The task is to determine at which biaxial strain in the (010) plane the effective electron mass of Si6GeSnO16 (C2) comes to 0.785 mₑ within 0.004 mₑ. Each run is a PBEsol calculation in VASP 6.6.1. In this exercise the calculations can be carried out only at the settings -2, -1, 0, +1 and +2 %, so the answer must be chosen from among these values.

We begin at -2 % and obtain 0.742 mₑ. The first run sat at the very edge of the available settings, and its value came out too low. That leaves only one direction in which to move, so the next run uses -1 %. The result is 0.760 mₑ.

Drawing a straight line through the last two results, we expect the target near +0.4 %. We therefore run at 0 %, the closest setting available, and obtain 0.785 mₑ. Since this is close enough to the target of 0.785 mₑ, no further runs are needed.